# CoRuSi2 (P4/mmm): reaching a target volume per atom by varying the pressure

Which pressure gives CoRuSi2 (P4/mmm) a volume per atom of 11.25 Å³? A result within 0.02 Å³ counts as a hit. Runs are made with PBEsol in VASP. The runs are limited to 0, 3, 6, 9 and 12 GPa.

A first run at 3 GPa gives 11.29 Å³. The result so far is too high. We know that pressure lowers the volume per atom. So the next run uses 6 GPa. It gives 11.17 Å³. No setting meets the tolerance. The neighbouring settings 3 GPa and 6 GPa bracket the target of 11.25 Å³. The closest result comes from 3 GPa and is 11.29 Å³. A straight line between the two results gives about 4.0 GPa for the target.